## A target ionisation energy sought within films with (100) faces

Which of 8 films with (100) faces has an ionisation energy of 4.6 eV, to within 0.1 eV? Candidates are calculated one after another with r2SCAN in GPAW. All structures used here were previously relaxed with PBE.

For each candidate, the band gap is available from earlier work and appears in the table below.

| candidate | crystal structure | film | band gap (eV) |
|---|---|---|---|
| SiGe(100) | Pnma | 9.8 Å, H-capped | 0.914 |
| PdPtS2(100) | – | 9 Å, S at the surface | 0.376 |
| Al2GaAs3(100) | Imm2 | 10.2 Å | 1.144 |
| HfSiSe(100) | P4/nmm | 7.1 Å | 0.290 |
| GaAlAs2(100) | Pmn2_1 | 8.1 Å | 1.866 |
| In3AsP2(100) | I-4m2 | 8.5 Å | 1.317 |
| Ga2O3(100) | C2/m | 18.2 Å | 2.601 |
| AlGa4P5(100) | I-4 | 17.4 Å | 1.420 |

For films with (100) faces, previous results show a tendency for the ionisation energy to be higher where the band gap is larger. This is used to guide the search.

The initial calculation, for GaAlAs2(100), returns 5.7 eV.

That is too high, so the next candidate has a smaller band gap: SiGe(100), at 0.914 eV. It gives 4.6 eV.

This crystal therefore meets the target of 4.6 eV within the tolerance and is the one sought.